# Searching crystals of space group P4/m for a target bulk modulus

Goal: find which of 14 crystals of space group P4/m comes to a bulk modulus of 170.74 GPa, within 3.00 GPa. I ran MACE-MPA-0 in MACE 0.3.16, one candidate after another. Earlier calculations already give the formation energy for all candidates. Here they are:

```json
[
  {"candidate": "Li2TaNbO6", "formation energy (eV/atom)": -2.660},
  {"candidate": "LaNdB4C4", "formation energy (eV/atom)": -0.485},
  {"candidate": "Hf4AlNi4Sn", "formation energy (eV/atom)": -0.576},
  {"candidate": "HfCd2SnO6", "formation energy (eV/atom)": -2.029},
  {"candidate": "CaHfB4C4", "formation energy (eV/atom)": -0.296},
  {"candidate": "Ti4NbRu5", "formation energy (eV/atom)": -0.654},
  {"candidate": "Fe5CuRh4", "formation energy (eV/atom)": 0.013},
  {"candidate": "HfGe2SnO6", "formation energy (eV/atom)": -1.873},
  {"candidate": "Fe5NiRh4", "formation energy (eV/atom)": -0.027},
  {"candidate": "Sc8AlInN10", "formation energy (eV/atom)": -1.621},
  {"candidate": "ZrNbPb2O6", "formation energy (eV/atom)": -2.310},
  {"candidate": "Sr2NbSnO6", "formation energy (eV/atom)": -2.632},
  {"candidate": "Na2TaNbO6", "formation energy (eV/atom)": -2.690},
  {"candidate": "Sr2ZrPbO6", "formation energy (eV/atom)": -2.610}
]
```

The choice follows a trend seen earlier among crystals of space group P4/m, where a higher formation energy mostly goes with a higher bulk modulus.

I began with LaNdB4C4 and got 198.70 GPa.

Since the result is above the target, I picked Sc8AlInN10, with a lower formation energy of −1.621 eV/atom. Its result is 200.18 GPa.

For Sc8AlInN10 the value went the wrong way despite its formation energy. The rule of thumb does not hold every time, and I carried on. To bring the value down I chose Sr2ZrPbO6, with a lower formation energy (−2.610 eV/atom). It gives 125.52 GPa.

A straight line through the last two results puts the target at a formation energy of about −2.011 eV/atom. The nearest candidate left is HfCd2SnO6 (−2.029 eV/atom), and it gives 169.71 GPa.

That is close enough to 170.74 GPa, so the search ends with this crystal.